What we set out to find was the biaxial strain in its plane that brought the mean nearest-neighbour distance of SnSeS (single layer) to 2.6274 Å within 0.0020 Å, using PBE+D3(BJ) calculations in Quantum ESPRESSO 7.5. Only the settings -1.2, 0, +1.2 and +2.4 % are admissible for the calculations.

The first run, at 0 %, gave 2.6404 Å.

At this point the value was too high. We knew that stretching a crystal usually moves its atoms apart, so we moved to -1.2 %, which gave 2.6278 Å. That fell inside the tolerance, and we were done after two runs.